Target: an electron affinity of 2.1 eV (tolerance 0.1 eV) among 11 films with (11-20) faces. I run PBEsol in GPAW on one candidate after another.

I collect the band gap of each candidate from earlier calculations in the table below.

```json
[
  {"candidate": "Cd3Hg2Ge5N10(11-20)", "crystal structure": "–", "film": "8 Å, Hg at the surface", "band gap (eV)": 0.333},
  {"candidate": "GaInAs2(11-20)", "crystal structure": "R3m", "film": "4.2 Å", "band gap (eV)": 1.557},
  {"candidate": "Cd2HgTe2Se(11-20)", "crystal structure": "P3m1", "film": "4.5 Å", "band gap (eV)": 1.698},
  {"candidate": "GaIn2As3(11-20)", "crystal structure": "P3m1", "film": "4.2 Å", "band gap (eV)": 1.516},
  {"candidate": "Na3YCl6(11-20)", "crystal structure": "R-3", "film": "3.5 Å", "band gap (eV)": 4.524},
  {"candidate": "ZnCdHgTe3(11-20)", "crystal structure": "P3m1", "film": "6.7 Å", "band gap (eV)": 1.307},
  {"candidate": "InCuTeS(11-20)", "crystal structure": "R3m", "film": "4.2 Å", "band gap (eV)": 1.126},
  {"candidate": "AlAuTe2(11-20)", "crystal structure": "R3m", "film": "8.9 Å", "band gap (eV)": 1.337},
  {"candidate": "KTlBr2(11-20)", "crystal structure": "P-3m1", "film": "4.5 Å", "band gap (eV)": 3.435},
  {"candidate": "TlBiS2(11-20)", "crystal structure": "R-3m", "film": "4.1 Å", "band gap (eV)": 1.854},
  {"candidate": "MgHgTeSe(11-20)", "crystal structure": "P3m1", "film": "4.4 Å", "band gap (eV)": 2.092}
]
```

My choice follows earlier results for films with (11-20) faces, in which a larger band gap mostly came with a smaller electron affinity.

I start with MgHgTeSe(11-20): 3.7 eV. That is above the target. I move to a larger band gap and take Na3YCl6(11-20) (4.524 eV), which gives 2.2 eV. This crystal meets the target of 2.1 eV, and the search is over.